## A crystal with a chosen basal-plane Drude plasma energy among crystals of space group R-3m

There are 8 crystals of space group R-3m to choose from. We want one with a basal-plane Drude plasma energy of 1.64 eV, give or take 0.30 eV. We calculate one candidate at a time with PBE in SIESTA. Below is the volume per atom of each candidate. These numbers are from earlier calculations.

| candidate | volume per atom (Å³) |
|---|---|
| Li3In2 | 19.41 |
| Ca2N | 23.70 |
| CaSi2 | 22.63 |
| Y2C | 23.00 |
| RhRu | 13.95 |
| Ba2N | 33.84 |
| RuMo | 14.88 |
| CaGe2 | 24.84 |

Earlier results for crystals of space group R-3m show a trend. Those with a larger volume per atom mostly have a lower basal-plane Drude plasma energy. I used this to choose the next candidate. The first candidate is RuMo. Its basal-plane Drude plasma energy comes out as 9.02 eV. The value is too high, so the next crystal needs a larger volume per atom. We try CaGe2 (24.84 Å³) and get 1.77 eV. This result is within the tolerance, so the search is over. This is the crystal we wanted.